The question is at which share of S replaced by Sb the lattice parameter c of ZrSnS4 (P3m1) reaches 11.618 Å, within 0.010 Å. Calculations with PBE+D3(BJ) in VASP answer it. Runs are available only at 0, 2.78, 6.25 and 25 %.

The first run, at 25 %, gives 12.463 Å. Too high a result at the end of the range leaves only one direction open. The first run gave such a result. The next run therefore uses 2.78 %. It yields 11.660 Å. The direction was right, but the step was too small. A run further on, at 0 %, gives 11.624 Å. This lies close enough to the target of 11.618 Å. The search stops after three runs.

The table that follows summarises the runs. Their order is the order of calculation.

| share replaced (%) | c (Å) |
|---|---|
| 25 | 12.463 |
| 2.78 | 11.660 |
| 0 | 11.624 |